## Share of S replaced by Se required for a target effective electron mass in S (P3_121)

This search finds the share of S replaced by Se for which S (P3_121) reaches an effective electron mass of 0.294 mₑ, with a tolerance of 0.050 mₑ. Runs use PBE+D4 in CP2K 2026.2. Runs are possible only at 0, 33.3, 66.7 and 100 %.

At 0 %, the result is 1.131 mₑ. The first run already used a setting at the end of the range, and its value came out too high. That leaves only the settings on one side of it, so the next run uses 66.7 %. It gives 0.178 mₑ. Next is 33.3 %, between 0 % and 66.7 %, which bracket the target. It gives 0.312 mₑ. With this result inside the tolerance, the search ends. It took three runs. Between the runs, interpolation gives about 37.8 % for exactly 0.294 mₑ.